Let's search 12 crystals of space group Fm-3m for one whose density comes to 9.8 g/cm³, within 0.3 g/cm³, calculating one candidate at a time with PET-MAD-S 1.6 in UPET.

The table gives the mean atomic mass for all the candidates, known beforehand.

```
candidate	mean atomic mass (u)
Rb2YAuCl6	66.95
TaPb2BiO6	90.03
Si3Sn	50.74
TaAlGe2O6	44.92
AlIr7	171.57
Sr2LiReO6	46.44
KZr2BiO6	52.65
Li6CdCl8	29.18
Cs2SrPbF6	67.46
Na2LiScF6	21.19
Cs2CdHgF6	69.28
ZrB12	17.00
```

Here is what guides the choice: among crystals of space group Fm-3m, a higher mean atomic mass mostly goes with a higher density, going by earlier results. Our first calculation is for AlIr7, which comes to 20.2 g/cm³. That is too high, so a crystal with a lower mean atomic mass comes next: TaPb2BiO6, with a mean atomic mass of 90.03 u. It gives 9.7 g/cm³. Here we have it: this crystal is the one we wanted.